Among 14 crystals of four elements, one with a formation energy of -0.8537 eV/atom, within 0.1000 eV/atom, is sought. Each candidate gets a separate SevenNet-0 calculation in SevenNet 0.13.0.

The mean atomic mass is already known for every candidate:

| candidate | structure | mean atomic mass (u) |
|---|---|---|
| TiSi2SnO8 | Immm | 29 |
| ZrHfW2Mo2 | Imm2 | 138 |
| LuScAl2O6 | P4/mmm | 37 |
| Hf3CoNiSi3 | Amm2 | 92 |
| HfTi2TaO8 | C2/m | 49 |
| ScAlGa2O6 | R3 | 31 |
| Zn2CdSeS2 | Imm2 | 64 |
| TiMo2SnS8 | C2/m | 51 |
| MnFeCo4Ni2 | P3m1 | 58 |
| ZrTaNbO6 | P3m1 | 51 |
| Si2GeSnO8 | C2 | 31 |
| NaLaSn2O6 | Amm2 | 50 |
| Fe4AsC2Cl | P-6m2 | 45 |
| Pb6Te3SeS2 | P31m | 147 |

The choice draws on earlier results for crystals of four elements: there, a higher mean atomic mass usually comes with a higher formation energy.

1. The search starts with ZrTaNbO6, which gives -2.6976 eV/atom.
2. Below the target. Next is Hf3CoNiSi3, whose mean atomic mass is higher at 92 u, giving -0.8825 eV/atom.

This crystal is the one sought, and the search ends.